# Finding the biaxial strain in the (010) plane at which Mg3AsP (Pmm2) attains a chosen in-plane stress

At what biaxial strain in the (010) plane does Mg3AsP (Pmm2) reach an in-plane stress of 2.78 GPa, within 0.30 GPa? I addressed this with a series of LDA calculations in SIESTA. Calculations can be carried out only at the following settings: -3, -1.5, +1.5 and +3 %.

My first run used +1.5 % and gave a value of 1.56 GPa. It is known that more stretching needs more tensile stress. As my value so far was too low, I moved to +3 %, where the calculation gave 2.97 GPa.

With 2.97 GPa at +3 %, the target of 2.78 GPa is met after two runs in total. Interpolating between the runs, exactly 2.78 GPa would be reached at about +2.80 %.